# Searching crystals of space group Imm2 for a chosen volume per atom

Using PET-OMAD-S in UPET, we will calculate the volume per atom of 13 crystals of space group Imm2 one by one until we find one at 38.0 Å³, allowing a deviation of 0.8 Å³. We already know the mean atomic mass of all candidates. It is listed below.

```
candidate      mean atomic mass (u)
TaMoN2                        76.23
AlIn2Sb2P                     88.52
Al2GaAs2P                     50.75
CsRbGeI5Br                   111.71
Mg4Cd4Te3SeS4                 71.05
GeBi2Te3Se                   136.05
Si4Ge3SnC2                    47.30
SiGeSn                        73.14
InB2P3                        38.23
HfTi2MoN2                     66.36
YScInN3                       48.45
NaNO2                         17.25
Si3Ge5Sn2                     68.48
```

Earlier results for crystals of space group Imm2 show that those with a higher mean atomic mass mostly have a larger volume per atom. We can use this to guide the choice.

1. As a first try, NaNO2 gives 13.4 Å³.
2. That falls short, so the next candidate is CsRbGeI5Br, with a higher mean atomic mass of 111.71 u. Its result is 38.4 Å³.

Here we have found the crystal we wanted, after two runs.